### Target electronic permittivity within a set of crystals that contain oxygen

Goal: find which of 13 crystals that contain oxygen has an electronic permittivity of 5.7, within 0.2. Candidates are calculated one at a time with PBE in VASP 6.6.1.

Earlier calculations have already provided the band gap of every candidate:

| candidate | structure | band gap (eV) |
|---|---|---|
| TiPbSO2 | P4mm | 1.090 |
| Y2Hf2O7 | Fd-3m | 3.319 |
| SiO2 | I-42d | 5.711 |
| Na2SO4 | Fddd | 4.951 |
| TiO2 | I4_1/amd | 2.095 |
| LiTi2SbO6 | R3 | 2.224 |
| Cs3IO | P6_3/mmc | 1.518 |
| CaTi2SnO6 | P4/mmm | 1.603 |
| PbTiO3 | P4mm | 1.923 |
| HfAl2GeO6 | P4/mmm | 2.038 |
| NaSbO2 | C2/c | 1.484 |
| Mg2In2O5 | P6_3/mmc | 1.411 |
| TiSiO4 | F-43m | 3.998 |

Earlier results show that for crystals that contain oxygen the band gap and the electronic permittivity mostly move in opposite directions: a larger band gap, a lower electronic permittivity. The choice follows this rule.

HfAl2GeO6 comes first and gives 6.9. Since the value is too high, we pick Y2Hf2O7, whose band gap is larger at 3.319 eV. The result is 4.5. A linear estimate from the last two results places the target near a band gap of 2.678 eV. The closest remaining candidate is LiTi2SbO6, at 2.224 eV, which gives 6.5. The search has ended without a match. The results so far and the search rule put the wanted band gap between 2.224 eV and 3.319 eV, but no untried candidate falls in that range. The closest result came from LiTi2SbO6, with 6.5.